**Selecting one of the crystals of space group P3m1 by its estimated Vickers hardness**

The search looks among 15 crystals of space group P3m1 for one with an estimated Vickers hardness of 2.95 GPa, within 0.10 GPa. Each candidate is calculated in turn with MACE-MPA-0 in MACE. Earlier calculations give the mean nearest-neighbour distance of each candidate. The table below lists them.

```
candidate    mean nearest-neighbour distance (Å)
GaIn2As3                                    2.59
Al2GaB3Sb6                                  2.41
GeSn2C                                      2.34
GaIn2Sb3                                    2.78
Al3PN2                                      1.97
Si2Ge2SnC                                   2.20
Al2Ga3InP6                                  2.39
Si3Ge2Sn2C3                                 2.09
Al3AsPN                                     2.16
AlGaBP3                                     2.18
SiGe11                                      2.46
AlIn2As3                                    2.57
Ga2InSbAs2                                  2.57
GaIn2P3                                     2.49
GaIn2As2P                                   2.55
```

Earlier results for crystals of space group P3m1 show that those with a larger mean nearest-neighbour distance mostly have a lower estimated Vickers hardness. This trend guided the choice of candidates.

1. First, Al2GaB3Sb6 is tried. It gives an estimated Vickers hardness of 4.07 GPa.
2. The result is above the target. So the next candidate has a larger mean nearest-neighbour distance: GaIn2As2P, at 2.55 Å. It gives 3.76 GPa.
3. This is too high. A crystal with a larger mean nearest-neighbour distance is next. This is GaIn2As3, with a mean nearest-neighbour distance of 2.59 Å. It gives 3.34 GPa.
4. This lies above the target. A larger mean nearest-neighbour distance is needed. GaIn2Sb3 has 2.78 Å and gives 2.94 GPa.

This crystal is the one sought. The search needed four runs in total.